The question addressed is which shear strain between [010] and [001] brings the mean nearest-neighbour distance of CdSnTe2 (Cmmm) to 3.0702 Å, within 0.0004 Å. Answers are obtained from SevenNet-l3i5 calculations carried out in SevenNet 0.13.0. Within this study, a crystal can be evaluated at 0, +1.5, +3 and +4.5 % only.

Starting at 0 %, one obtains 3.0712 Å. The first run used the extreme setting, and the value it gave is too high. Only settings on one side of the range remain, so +3 % is tried next. It gives 3.0659 Å. The results at 0 % and +3 % enclose the target. The intermediate setting +1.5 % is therefore tried, with the result 3.0703 Å. This agrees with the target of 3.0702 Å within the tolerance, and the search ends after three runs.